Films with (010) faces screened for a target ionisation energy

Among 10 films with (010) faces, one is sought with an ionisation energy of 5.438 eV, within 0.070 eV. Since each ionisation energy must be calculated with PBEsol in VASP 6.6.1, the candidates are taken one by one. For each candidate, the band gap has already been calculated. These values are collected in the following table.

```
candidate         crystal structure    film  band gap (eV)
ZrHfS4(010)                  P2_1/m   3.8 Å          1.760
Ga5Sb4As(010)                    Cm   4.3 Å          0.988
Ca3MnO4(010)                   C2/m   8.3 Å          0.198
AlIn5As6(010)                    Cm   6.4 Å          0.481
Mg2ZnHgSe4(010)                  Cm   8.4 Å          1.805
GeTe2O6(010)                 P2_1/c  10.3 Å          2.527
Mg3ZnCd2Te6(010)                 Cm  20.4 Å          1.616
Al5As3P2(010)                    Cm   5.9 Å          0.276
Si2N2O(010)                  Cmc2_1   8.3 Å          2.993
GaInN2(010)                      Cm   8.4 Å          0.783
```

The choice is guided by earlier results for films with (010) faces, which show that those with a larger band gap mostly have a higher ionisation energy.

The search opens with Mg2ZnHgSe4(010). Its ionisation energy is 5.998 eV.

The value is above the target, which points to a smaller band gap. Accordingly, Mg3ZnCd2Te6(010) (band gap 1.616 eV) is calculated and gives 5.505 eV.

Since this is within the tolerance, this crystal is the one that was looked for.